This search goes through 8 sheets that contain selenium to find an ionisation energy of 5.282 eV within 0.030 eV. The calculations use PBEsol+D3(BJ) in VASP, one candidate at a time. Structure relaxation had been done separately with PBE+D3(BJ). Earlier calculations provide the band gap for every candidate. The following table collects these values.

\begin{tabular}{lrr}
\hline
candidate & form & band gap (eV) \\
\hline
InSe & single layer & 1.615 \\
GeAsSe & 3 layers & 1.512 \\
SnSeS & 2 layers & 0.805 \\
GaSe & single layer & 1.969 \\
Bi3SbTe3Se3 & 2 layers & 0.357 \\
Sb2TeSeS & 3 layers & 0.470 \\
As4Se3S3 & single layer & 0.814 \\
In2SeS & 2 layers & 1.188 \\
\hline
\end{tabular}

Among sheets that contain selenium, a larger band gap mostly goes with a higher ionisation energy. This is known from earlier results. We use it to choose the next candidate. The search starts with SnSeS, which gives 6.153 eV. The result is above the target. A smaller band gap is chosen next: Bi3SbTe3Se3, with 0.357 eV, which gives 5.169 eV. A linear estimate from the last two results places the target near a band gap of 0.408 eV. The closest remaining candidate is Sb2TeSeS, at 0.470 eV, which gives 5.299 eV. This crystal meets the target within the tolerance. The search is complete.